**Searching films with (111) faces for one with the wanted work function**

Here is the search for a work function of 3.69 eV, within 0.07 eV, among 12 films with (111) faces. The work function was calculated for one candidate at a time, with r2SCAN in the unnamed code. Earlier calculations already give us the mean nearest-neighbour distance for every candidate, listed here:

| candidate | crystal structure | film | mean nearest-neighbour distance (Å) |
|---|---|---|---|
| W2Mo9(111) | – | 10 Å, W at the surface | 2.58 |
| LiAl3(111) | Cu3Au type | 16.3 Å | 2.79 |
| Ac3La(111) | Cu3Au type | 15.7 Å | 3.80 |
| YSn3(111) | Cu3Au type | 8.1 Å | 3.17 |
| GdZrPt6(111) | – | 9 Å, Zr at the surface | 2.80 |
| YPb3(111) | Cu3Au type | 14.1 Å | 3.24 |
| Fe2Co3Pt15(111) | – | 11 Å, Fe at the surface | 2.69 |
| TaCo3(111) | Cu3Au type | 8.3 Å | 2.48 |
| VIr3(111) | Cu3Au type | 4.4 Å | 2.49 |
| TiGa3(111) | Cu3Au type | 4.5 Å | 2.68 |
| ThPb3(111) | – | 11 Å, Pb at the surface | 3.28 |
| CoPt3(111) | – | 11 Å, Co at the surface | 2.69 |

Earlier results for films with (111) faces show that those with a larger mean nearest-neighbour distance mostly have a smaller work function, and I used that to guide the choice.

1. For LiAl3(111), the first candidate, the work function came out as 3.91 eV.
2. Being above the target, this pointed towards a larger mean nearest-neighbour distance, so I took GdZrPt6(111) next, with a mean nearest-neighbour distance of 2.80 Å, and got 5.15 eV.
3. With GdZrPt6(111) the search went backwards, despite the rule of thumb, so the mean nearest-neighbour distance evidently isn't everything. Since the result is above the target, I picked Ac3La(111), whose mean nearest-neighbour distance is larger, at 3.80 Å. It came out at 3.01 eV.
4. With the result too low, I turned to ThPb3(111), which has a smaller mean nearest-neighbour distance (3.28 Å), and obtained 3.66 eV.

This crystal fits the target, so no further candidates needed checking.